Matching a set minimum direct gap for InSb (wurtzite) by varying the thickness of a film with (10-10) faces

To find the thickness of a film with (10-10) faces giving InSb (wurtzite) a minimum direct gap of 0.28 eV (tolerance 0.05 eV), a series of PBE calculations was carried out in Quantum ESPRESSO 7.5. Results can only be obtained for 4, 8.1, 12.1 and 16.2 Å.

The first run, at 12.1 Å, gives 0.50 eV. The value is above the target. One run alone does not indicate the direction, so a second is made at 4 Å, giving 1.33 eV.

The last step went the wrong way, so the next run is at 16.2 Å, on the other side. It gives 0.30 eV. That is close enough to the target of 0.28 eV, and the search stops after three runs.